Selection of a crystal with a given Fermi velocity from crystals that contain aluminium

Among 13 crystals that contain aluminium, one with a Fermi velocity of 4.685 ×10⁵ m/s ± 0.400 ×10⁵ m/s is to be found. RPBE calculations in VASP are made for one candidate at a time. For reference, mean nearest-neighbour distance is listed below for all candidates, taken from calculations made earlier.

```
candidate	structure	mean nearest-neighbour distance (Å)
AlCu2Ru	F-43m	2.58
AlGaSbN	P-6m2	2.41
LiAl	Fd-3m	2.77
AlRu	CsCl type	2.61
AlGaCo2	P4/mmm	2.50
MgAl	R-3m	3.03
Al3In	I4/mmm	3.02
TiAl	P4/mmm	2.84
AlCu	CsCl type	2.62
AlMo	Cmmm	2.71
TiAl2	I4/mmm	2.83
AlAg	Pmmn	2.74
AlNiCu2	F-43m	2.53
```

For crystals that contain aluminium, earlier results indicate that the Fermi velocity is mostly higher when the mean nearest-neighbour distance is larger. This trend was applied when selecting candidates.

1. A first calculation for AlAg yields 9.442 ×10⁵ m/s.
2. Since the value is too high, a smaller mean nearest-neighbour distance is looked for. AlGaCo2 (2.50 Å) is chosen and gives 2.473 ×10⁵ m/s.
3. Fitting a straight line to the last two results gives a mean nearest-neighbour distance of about 2.58 Å. So AlCu2Ru is next, at 2.58 Å. Its result is 4.835 ×10⁵ m/s.

This crystal matches the target of 4.685 ×10⁵ m/s within the tolerance and is taken as the result of the search.